### Candidates among films that contain chlorine for a required ionisation energy

Calculations with r2SCAN in VASP were performed for one candidate at a time, in order to identify among 9 films that contain chlorine one whose ionisation energy is 5.85 eV, within 0.08 eV. Prior to these calculations, the structures were relaxed with PBEsol. For each candidate, the band gap is known from previous calculations and is shown in the table below.

| candidate | crystal structure | film | band gap (eV) |
|---|---|---|---|
| CaCl2(111) | fluorite | 7.6 Å | 5.909 |
| BaSrCl4(101) | P4/mmm | 8.2 Å | 5.932 |
| Cs2SnBrCl5(100) | I4mm | 11.1 Å | 2.873 |
| Cs2GeCl6(111) | Fm-3m | 17.7 Å | 2.700 |
| Cs2AgAuCl4(001) | – | 11 Å, Au at the surface | 1.983 |
| K3S2Cl3O7(010) | – | 8 Å, S at the surface | 3.795 |
| GdCl3(0001) | P6_3/m | 6.1 Å | 2.797 |
| Si3Cl(111) | – | 9 Å, H-capped, Cl at the surface | 1.155 |
| Li4NCl(11-20) | R-3m | 5.4 Å | 1.690 |

For films that contain chlorine, earlier results indicate that the ionisation energy is mostly higher where the band gap is larger. This was taken into account when the candidates were chosen.

The first candidate is Cs2SnBrCl5(100), whose ionisation energy was calculated as 7.33 eV. As the value exceeded the target, Si3Cl(111), whose band gap is smaller at 1.155 eV, was calculated next and gave 5.90 eV. This crystal is thus the one that was looked for, and no further candidates were calculated.